Calculations with rigid-ion Morse in LAMMPS are used to find out which pressure brings the change in volume per atom of Ba2TiSnO6 (Fm-3m) to −1.26 %, to within 0.20 %. It should be kept in mind that runs are possible only at 2, 4, 6 and 8 GPa.

The search starts at 4 GPa, where the result is −2.36 %. This is too low, and one run alone does not show which way to go, so a second run is made at 8 GPa. It gives −4.43 %.

A straight line through the last two runs reaches the target at about 1.9 GPa. The nearest setting available is 2 GPa, which gives −1.22 %. Since this lies within the tolerance, no further runs are needed.